The aim is to identify, among 11 crystals of three elements, a crystal whose minimum direct gap is 0.562 eV within 0.080 eV. Calculations with r2SCAN+rVV10 in the unnamed code are performed on one candidate at a time. The candidates and their known values of the mean atomic mass are presented in the following table.

```
candidate	mean atomic mass (u)
AlB3N4 (Imm2)	14.4
GeSn2N4 (I-42d)	52.3
Ga2CCl2 (P-3m1)	44.5
W2SeS3 (P-3m1)	90.5
ZnSn3O4 (I4mm)	60.7
HgZnTe2 (R3m)	130.3
BiSbSe3 (R3m)	113.5
Sb2TeSe2 (R3m)	105.8
Ga3AlN4 (R-3m)	36.5
TaNbO5 (Cmmm)	50.6
PtSnSe4 (Imma)	104.9
```

Among crystals of three elements, previous calculations indicate that a higher mean atomic mass generally accompanies a smaller minimum direct gap. The search is directed accordingly. Starting with W2SeS3, the calculated minimum direct gap amounts to 1.746 eV. Because this value is above the target, the next calculation concerns HgZnTe2, whose mean atomic mass is higher, at 130.3 u. It returns 0.401 eV. Joining the last two results by a straight line indicates a mean atomic mass of roughly 125.5 u for the target. The nearest remaining candidate is BiSbSe3 (113.5 u), which gives 0.363 eV. For BiSbSe3, the result moved away from the target in spite of the rule of thumb. Evidently the mean atomic mass is not all that matters, and further candidates are considered. Since the value falls short of the target, the search turns to a crystal with a lower mean atomic mass, namely Sb2TeSe2 (105.8 u). The result is 0.528 eV. The result matches the target of 0.562 eV, so this crystal is the one sought, found after four runs.